Of 11 crystals of three elements, the aim was to identify one with an elastic constant C11 of 164.4 GPa, to within 10.0 GPa. The elastic constant C11 was obtained with PET-OMat-S in UPET 0.3.1, candidate by candidate. The table below lists the mean nearest-neighbour distance of the candidates, as obtained in earlier calculations.

```
candidate                  mean nearest-neighbour distance (Å)
AgInTe2 (R3m)                                             2.81
CoW4P (P4/mcc)                                            2.50
Mn3Fe2Pt3 (P-4m2)                                         2.65
Pb2TeSe (R-3m)                                            3.16
Al2TeS2 (I4_1md)                                          2.35
ScIn3O6 (R3)                                              2.13
NiRuSi (half-Heusler)                                     2.39
GaBO3 (R-3c)                                              1.51
TiCoAs (half-Heusler)                                     2.43
TaAgO3 (cubic perovskite)                                 2.16
LaAlO3 (R-3c)                                             2.04
```

For crystals of three elements, a larger mean nearest-neighbour distance had mostly coincided with a lower elastic constant C11 in earlier results, so candidates were selected with this in mind.

The first candidate was AgInTe2, whose elastic constant C11 came out as 52.6 GPa. The result was too low. A candidate with a smaller mean nearest-neighbour distance was therefore chosen, CoW4P at 2.50 Å, and it gave 410.4 GPa. A straight line through the last two results gave about 2.71 Å for the mean nearest-neighbour distance at the target. The candidate left closest to this was Mn3Fe2Pt3, at 2.65 Å, and it gave 165.2 GPa. The search therefore ended with this crystal, which came within the tolerance of the target.